Among 11 films with (11-20) faces, we look for one with an electron affinity within 0.050 eV of 3.315 eV. Calculations with PBEsol in VASP 6.6.1 are run for one candidate at a time. We begin from earlier calculations, which give the following band gap for the candidates.

```json
[
  {"candidate": "InAlSb2(11-20)", "crystal structure": "P3m1", "film": "6.7 Å", "band gap (eV)": 0.46},
  {"candidate": "MgHgTe2(11-20)", "crystal structure": "R3m", "film": "6.9 Å", "band gap (eV)": 1.28},
  {"candidate": "Si3Ge(11-20)", "crystal structure": "R3m", "film": "9.7 Å, H-capped", "band gap (eV)": 0.92},
  {"candidate": "In3SbP2(11-20)", "crystal structure": "P3m1", "film": "4.3 Å", "band gap (eV)": 1.54},
  {"candidate": "AlIn2P3(11-20)", "crystal structure": "P3m1", "film": "4.1 Å", "band gap (eV)": 1.89},
  {"candidate": "Sc2O3(11-20)", "crystal structure": "R-3", "film": "10.7 Å", "band gap (eV)": 3.73},
  {"candidate": "Al2SbAs(11-20)", "crystal structure": "R3m", "film": "8.4 Å", "band gap (eV)": 0.80},
  {"candidate": "Na3LiS4(11-20)", "crystal structure": "P-6m2", "film": "10.8 Å", "band gap (eV)": 1.10},
  {"candidate": "Ag2IBr(11-20)", "crystal structure": "R3m", "film": "4.5 Å", "band gap (eV)": 2.04},
  {"candidate": "Mg2TeS(11-20)", "crystal structure": "P3m1", "film": "10.7 Å", "band gap (eV)": 2.36},
  {"candidate": "GaInAsN(11-20)", "crystal structure": "P3m1", "film": "3.8 Å", "band gap (eV)": 1.77}
]
```

For films with (11-20) faces, earlier results show that band gap and electron affinity mostly move in opposite directions: a larger band gap usually means a smaller electron affinity. The choice follows from this.

1. For the first candidate, AlIn2P3(11-20), the calculation gives 3.732 eV.
2. The value exceeds the target, which points to a crystal with a larger band gap. Mg2TeS(11-20) has 2.36 eV, and its calculation gives 3.293 eV.

This crystal meets the target of 3.315 eV within the tolerance, so it is the one we wanted.